Selecting from crystals that contain selenium by minimum direct gap

Among 13 crystals that contain selenium, the aim is to find a crystal with a minimum direct gap of 1.9 eV, within 0.1 eV. Each candidate is calculated in turn, using rev-vdW-DF2 in VASP.

Each candidate's mean atomic mass is already known and serves as a guide. The values are listed below.

| candidate | structure | mean atomic mass (u) |
|---|---|---|
| Pt2SnSe4S2 | C2 | 99 |
| WMoSeS3 | Cm | 76 |
| Pb3SeO6 | P2_1/m | 80 |
| BePbSeS | P6_3mc | 82 |
| GaInSe2 | P-3m1 | 86 |
| Cu2WSe2S2 | P2 | 76 |
| Bi2Te2Se | R3m | 150 |
| PtSnSe2S2 | P3m1 | 89 |
| Ge2SnTe2Se | P3m1 | 100 |
| Ge7SnSe6S2 | Pm | 73 |
| PbBi2Se4 | R-3m | 134 |
| AlSe | P6_3mc | 53 |
| WMoSeS3 | R3m | 76 |

Since, among crystals that contain selenium, the minimum direct gap has mostly been smaller where the mean atomic mass is higher, the workflow takes this into account when choosing the next candidate. The search starts with Bi2Te2Se, and the calculation gives 0.4 eV. This is too low, so the next candidate should have a lower mean atomic mass. The choice is PtSnSe2S2, whose mean atomic mass is 89 u, and it gives 1.1 eV. With the last result too low, AlSe is chosen next for its lower mean atomic mass of 53 u. Its calculation gives 1.9 eV. The result matches the target of 1.9 eV within the tolerance, so the search stops with this crystal.